### Screening crystals that contain iodine by refractive index

Which of 9 crystals that contain iodine has a refractive index of 2.44, to within 0.03? The refractive index is calculated with PBEsol in VASP, one candidate at a time. The table lists the minimum direct gap for each candidate, taken from earlier calculations.

```
candidate          minimum direct gap (eV)
Cs2NaScI6 (Fm-3m)                    2.229
MgScS2I (I-4m2)                      2.132
CsNaI2O8 (R-3m)                      2.321
LiI (rock salt)                      4.360
MgScSe2I (I-4m2)                     1.765
Cs2IBr (Heusler)                     4.128
Ca2BiI (P3m1)                        1.478
KI (rock salt)                       3.860
KI (CsCl type)                       3.676
```

For crystals that contain iodine, earlier results link a larger minimum direct gap with a lower refractive index in most cases. That trend steers the choice of candidate.

1. LiI is calculated first and gives 2.09.
2. Too low. The next candidate should have a smaller minimum direct gap, so KI (rock salt) (3.860 eV) is tried. It gives 1.72.
3. This breaks the rule of thumb, as KI (rock salt) lies further from the target. Minimum direct gap is not everything, so the search carries on. Since the value is too low, Ca2BiI is chosen for its smaller minimum direct gap of 1.478 eV. Its result is 2.53.
4. Linear estimate from the last two results: a minimum direct gap of about 1.743 eV. The closest remaining candidate is MgScSe2I, at 1.765 eV. It gives 2.43.

This is the crystal in question, and the search ends.